**SiGe (zinc blende): setting the density of states near the Fermi level by means of share of Si replaced by Ta**

The question addressed here is which share of Si replaced by Ta gives SiGe (zinc blende) a density of states near the Fermi level of 0.81 states/eV per atom, with a tolerance of 0.02 states/eV per atom. The answer is obtained from PBEsol calculations in GPAW. Calculations are available only at the following settings: 25, 50, 75 and 100 %.

An initial calculation at 50 % yields 0.73 states/eV per atom. The value falls short of the target, but one run alone does not indicate the direction of change. A second calculation at 75 % gives 0.75 states/eV per atom. Since the previous step moved toward the target without reaching it, the setting is advanced to 100 %, where the result is 0.81 states/eV per atom. This result is within the tolerance, and the search ends after three runs.